Among 9 single layers, which one reaches an electron affinity of 4.05 eV, within 0.04 eV? We calculate the electron affinity with rSCAN in GPAW 26.7.0, candidate by candidate. These calculations use structures that were relaxed with r2SCAN.

The following table lists the band gap of the candidates. All values come from earlier calculations.

| candidate | band gap (eV) |
|---|---|
| In3TeSeS | 1.825 |
| InBr3 | 3.522 |
| NbS2Cl2 | 1.941 |
| CuF2 | 1.590 |
| InCl3 | 4.543 |
| InI3 | 2.197 |
| VReS4 | 1.149 |
| Hf3TeSeS4 | 1.149 |
| InS | 2.175 |

Earlier results for single layers show a trend. Those with a larger band gap mostly have a smaller electron affinity. We use this to guide the choice.

The first candidate is VReS4. Its electron affinity comes out as 4.71 eV. The last result is too high. So the next candidate has a larger band gap: InS, at 2.175 eV. It gives 4.50 eV. Drawing a straight line through the last two results gives about 4.374 eV for the band gap. Of those left, InCl3 (4.543 eV) is nearest: 4.07 eV. The target was 4.05 eV. This crystal meets it, so the search stops here.